## Ta2O5 (I4/mmm): the pressure required for a given minimum direct gap

What pressure brings the minimum direct gap of Ta2O5 (I4/mmm) to 1.73 eV, within 0.01 eV? This was settled by calculations with WC, using ABINIT 10.8.3. Structural relaxation had been carried out beforehand with PBEsol. Only 0, 2, 4 and 6 GPa are available as settings for these runs.

First, a run at 0 GPa was made, giving 1.61 eV.

Since the first run already used an extreme setting and its value came out too low, the search could only continue in one direction. The next run was made at 2 GPa, which gave 1.65 eV.

From a straight line through the last two runs, the target is expected at about 6.0 GPa. The closest available setting is 6 GPa, and it gave 1.73 eV.

This lies within the tolerance, and the search was stopped after three runs.